The question is which biaxial strain in the (001) plane gives Ni2Pd2SiGe3 (Pm) a strain normal to the plane of 1.043 %, with a tolerance of 0.200 %. PBEsol calculations in VASP settle it. Runs are restricted to -2, -1, +1 and +2 %, and the search is confined to these settings.

Starting at -2 %, the result is 2.406 %.
It is known that a crystal that is stretched in a plane usually gets thinner across it. Because the current value is too high, the next run used +1 % and obtained -1.142 %.
By a straight line through the last two runs, the target lies at about -0.8 %. Taking the nearest setting, -1 %, the result is 1.151 %.
Since the result is within the tolerance, the search ends.